Which of 10 crystals of space group P-31m has a band gap of 3.5 eV, to within 0.1 eV? To answer this, the band gap is calculated with PBE0@PBE in GPAW 26.7.0 for one candidate at a time. The structures used here are those obtained from a previous relaxation with PBEsol. For each candidate, the mean atomic mass is already available and is listed below.

```
candidate   mean atomic mass (u)
Li2ZrF6                     24.3
SrAs2O6                     37.1
CdSb2O6                     50.2
SrSb2O6                     47.5
CaSb2O6                     42.2
BaCaSb4O12                  47.6
PbSb2O6                     60.7
SrBi2O6                     66.8
BaSb2O6                     53.0
SnSb2O6                     50.9
```

Previous results for crystals of space group P-31m indicate that the band gap is mostly smaller where the mean atomic mass is higher. This relation informs the selection.

The search begins with SrSb2O6, whose band gap is calculated to be 5.5 eV. The result lies above the target. A candidate with a higher mean atomic mass is therefore selected, namely PbSb2O6, at 60.7 u, and its calculation yields 3.8 eV. A straight line through the preceding two results meets the target at a mean atomic mass of approximately 63.0 u. The candidate closest to this is SrBi2O6, with 66.8 u, and it yields 3.5 eV. This crystal is therefore the one sought, and the search ends.